We ask at which strain along [0001] under uniaxial stress the density of Li2Sb2Te3O3 (R3) reaches 5.57 g/cm³, within 0.01 g/cm³, and answer this with PBEsol calculations in VASP. No settings other than -3, -2, -1 and 0 % were considered in the runs.

A first calculation at 0 % gives a value of 5.55 g/cm³.

The current value is too low, and the physics offers a clear guide here: stretching a crystal usually lowers its density. Following this, the search turns to -1 %, where the value is 5.58 g/cm³.

This result, 5.58 g/cm³ at -1 %, is within the tolerance, so -1 % is the answer.